Which of 10 crystals that contain niobium has a density of 7.96 g/cm³, within 0.40 g/cm³? To find out, we calculate the density with PBEsol in SIESTA for one candidate after another.

The table below gives the mean atomic mass of every candidate, which is known beforehand.

```
candidate         structure  mean atomic mass (u)
MgNbO3     cubic perovskite                    33
Ta3NbN4O4                Cm                    63
Sr2LaNbO6            P4/mmm                    50
NbW2CN2                P3m1                    83
TiNbN2             I4_1/amd                    42
TiNb3N4               Pm-3m                    48
BaNbO3     cubic perovskite                    56
NbSiC2                  R3m                    36
TaNbV2O10                Pm                    38
NbPt                   R-3m                   144
```

Earlier results for crystals that contain niobium show that those with a higher mean atomic mass mostly have a higher density. This guides the choice of the next candidate.

For the first candidate, NbSiC2, the density comes out as 4.89 g/cm³. Too low. Moving to a higher mean atomic mass, the search takes Ta3NbN4O4, at 63 u, which returns 7.79 g/cm³. The search therefore ends with this crystal.